## Thickness of a film with (001) faces and the ionisation energy of BeO (P4_2/mnm)

We search for the thickness of a film with (001) faces that brings the ionisation energy of BeO (P4_2/mnm) to 6.875 eV within 0.010 eV, using PBE+D3 in GPAW. A prior PBEsol relaxation fixes the structures used here. The available runs cover 4, 6.7, 9.4 and 12.1 Å and no settings in between.

A first calculation at 12.1 Å returns 6.964 eV.

The search opens at the extreme end of the range, and the result there is too high. That leaves settings on one side only. We run 6.7 Å next and obtain 6.878 eV.

The result lies within the tolerance, which ends the search after two runs.